We had 9 crystals that contain oxygen and wanted one with a volume per atom of 14.54 Å³, give or take 0.80 Å³. Each candidate took its own PBE calculation in the unnamed code, one after the other. This was the mean atomic mass we already knew for each candidate:

| candidate | mean atomic mass (u) |
|---|---|
| La2O3 (Pm-3m) | 65.2 |
| SnO2 (I4_1/amd) | 50.2 |
| CoNiO2 (P4/mmm) | 37.4 |
| BO (Fd-3m) | 13.4 |
| La2Zr2O (P4/mmm) | 95.3 |
| GaO3 (I4/mmm) | 29.4 |
| GeSb3O2 (P4/mmm) | 78.3 |
| La2O (P4/nmm) | 97.9 |
| In2O (rutile) | 81.9 |

Earlier work on crystals that contain oxygen had shown that a higher mean atomic mass mostly meant a larger volume per atom, so we chose accordingly. We picked BO to start with, and it came out at 7.50 Å³. That was too low, so the next crystal had a higher mean atomic mass. It was CoNiO2, with 37.4 u, and it gave 9.43 Å³. It was too low, so we went for a crystal with a higher mean atomic mass. That was SnO2, at 50.2 u, and it came out at 14.18 Å³. That matched 14.54 Å³, which made this the crystal we had been after.